Which of the crystals that contain boron has the wanted density?

PBEsol calculations in VASP, done one candidate at a time, are used to find which of 13 crystals that contain boron has a density within 0.4 g/cm³ of 6.2 g/cm³. For all candidates, the mean atomic mass is known in advance:

| candidate | mean atomic mass (u) |
|---|---|
| Co2W2BAs (Pmn2_1) | 95.2 |
| NiW2B2 (Immm) | 89.6 |
| Li2GaBC2 (P-6m2) | 19.7 |
| Y3Sc2BN6 (P2/m) | 37.6 |
| V6BC3 (Amm2) | 35.2 |
| Co2NiPtB4 (Pm) | 51.9 |
| AlWB (Cmcm) | 73.9 |
| KAu2BN2 (I4/mmm) | 78.6 |
| BPS3O (P1) | 25.7 |
| B6AsP2N3 (Cm) | 20.3 |
| Al4B4SbAsP6 (Imm2) | 33.4 |
| YZr3B8 (P6/mmm) | 37.4 |
| YAg3B (Pm-3m) | 84.7 |

The choice is guided by earlier results for crystals that contain boron, in which a higher mean atomic mass mostly goes with a higher density. Starting with YAg3B, we obtain 8.1 g/cm³. The result is too high. Going to a lower mean atomic mass leads us to AlWB (mean atomic mass 73.9 u), with a result of 10.7 g/cm³. Contrary to the rule of thumb, AlWB takes us away from the target. More than the mean atomic mass is at play, so the search continues. Because the last result is too high, the next choice is YZr3B8, a crystal with a lower mean atomic mass (37.4 u). It gives 5.9 g/cm³. This crystal therefore meets the target of 6.2 g/cm³, and the search is complete.